Which of these 11 crystals of space group R-3 has a degree of spin polarisation near the Fermi level of 79.58 %, within 3.00 %? I calculated the degree of spin polarisation near the Fermi level with PBE in SIESTA, one candidate at a time.

I had the mean atomic mass for every candidate beforehand. Here it is:

```
candidate   mean atomic mass (u)
TlCuC2O6                    38.8
La2AlRuO6                   50.2
La2CoNiSe6                  86.9
TiCrO3                      29.6
Ni6Pd                       65.5
CuSnO3                      46.1
LiIrF6                      39.1
TiAlO3                      24.6
LiRhF6                      28.0
CaCrB2O6                    21.0
CuSnF6                      37.0
```

For crystals of space group R-3, earlier results point to a pattern: a higher mean atomic mass usually comes with a lower degree of spin polarisation near the Fermi level. That is what I went by here. The search starts at CuSnF6, whose degree of spin polarisation near the Fermi level is 100.00 %. That is too high, so next is a crystal with a higher mean atomic mass: La2AlRuO6, with 50.2 u. It gives 92.12 %. The linear estimate from the last two points gives a mean atomic mass of about 71.2 u. Of the remaining crystals, Ni6Pd comes closest at 65.5 u, with 80.75 %. This is the crystal I was looking for, so the search ends here.